# Screening crystals of three elements for a target minimum direct gap

Which of 8 crystals of three elements has a minimum direct gap of 2.585 eV, within 0.050 eV? We calculate the minimum direct gap one candidate at a time with optB86b-vdW in VASP. Structural relaxation was done separately, with r2SCAN+rVV10. For all candidates, the mean atomic mass is known in advance:

| candidate | structure | mean atomic mass (u) |
|---|---|---|
| Ag2WSe4 | I-42m | 102.21 |
| Ge7SnSe8 | Cm | 78.68 |
| PbBi2Te4 | R-3m | 162.22 |
| GeSnS3 | P2_1/c | 57.50 |
| WMo3S8 | Pmm2 | 60.68 |
| ZnMoO4 | I4_1/a | 37.55 |
| ZnSeO4 | I4_1/a | 34.72 |
| Sn2TeSe | P2_1/m | 111.00 |

In earlier results for crystals of three elements, candidates with a higher mean atomic mass were mostly those with a smaller minimum direct gap. This informs which one we try next.

1. The first result, for Ag2WSe4, is 1.319 eV.
2. Since the value falls short, we try ZnSeO4, whose mean atomic mass is lower at 34.72 u. It gives 2.590 eV.

With this result the crystal meets the target of 2.585 eV, and we stop after two runs.